This report tracks a search among 12 crystals that contain aluminium for an estimated Vickers hardness of 6.2 GPa within 0.2 GPa, using PET-OMat-S in UPET, one candidate per run. For each candidate, the mean nearest-neighbour distance from earlier calculations is listed below.

\begin{tabular}{lrr}
\hline
candidate & structure & mean nearest-neighbour distance (Å) \\
\hline
Al2In5Sb2P5 & R3m & 2.5345 \\
AlB3P4 & Amm2 & 2.0299 \\
AlGa3Sb2As2 & P1 & 2.5421 \\
Al4Ga2Sb3P3 & Pm & 2.4808 \\
AlGa3SbAs2P & Cm & 2.4736 \\
Al2InAsN2 & I-4m2 & 2.0883 \\
AlGaInP3 & Pmm2 & 2.4243 \\
Al2GaAsN2 & I-4m2 & 2.0419 \\
Al2Ga2SbAs3 & Cmm2 & 2.5231 \\
AlGaIn2P4 & Pmm2 & 2.4439 \\
AlIn2Sb2As & P3m1 & 2.6726 \\
AlGa5As5P & Pm & 2.4546 \\
\hline
\end{tabular}

Among crystals that contain aluminium, a larger mean nearest-neighbour distance has mostly gone with a lower estimated Vickers hardness in earlier results, and the choice follows this. We start with AlGaIn2P4. Its estimated Vickers hardness comes out as 5.7 GPa. The result is below the target, so the next candidate has a smaller mean nearest-neighbour distance. AlGaInP3, at 2.4243 Å, gives 6.2 GPa. This crystal fits the target within tolerance, so the search stops here.